# Finding the pressure for a target lattice parameter c in W5MoN6 (P-6m2)

The task is to find the pressure that gives W5MoN6 (P-6m2) a lattice parameter c of 17.32 Å. The result may differ from the target by 0.01 Å. Each run uses PBE in GPAW. We can run calculations at the following settings only: 0, 5, 10 and 20 GPa.

The first setting tried is 0 GPa. The calculation gives 17.39 Å. The current value is too high. From physics, pressure usually shortens the lattice parameters. The search therefore moves to 10 GPa. This run gives 17.26 Å.

A straight line through the last two runs reaches the target at about 5.4 GPa. The nearest available setting is 5 GPa. It gives 17.32 Å. That meets the target of 17.32 Å. No further runs are needed.